Matching a set minimum optical phonon frequency among crystals of space group P6_3mc

This search covers 14 crystals of space group P6_3mc. It seeks a minimum optical phonon frequency of 53.02 cm⁻¹ (tolerance 3.00 cm⁻¹) and calculates it with PET-OMAD-S in UPET 0.3.1 for one candidate at a time. Earlier calculations give the following volume per atom for the candidates.

```
candidate  volume per atom (Å³)
NaSnP                    24.997
Mg2Pd3O8                 11.073
KSnAs                    30.765
MoSiC2                   11.442
NaSnN                    17.356
TaGaC2                   13.369
ScCdGe                   19.148
NaHgP                    25.110
Cd4HgS5                  24.863
NbC                      12.837
MgHgS2                   23.864
KSnP                     28.727
Mg2Ni3O8                  9.790
Mg2Pt3O8                 11.328
```

Earlier results show a pattern for crystals of space group P6_3mc. Those with a larger volume per atom mostly have a lower minimum optical phonon frequency, which guides the next pick.

The search starts with NaSnP, which gives 35.10 cm⁻¹.

Too low, so next is ScCdGe, with its smaller volume per atom (19.148 Å³). It comes out at 53.88 cm⁻¹.

With this result the search is complete: this crystal meets 53.02 cm⁻¹.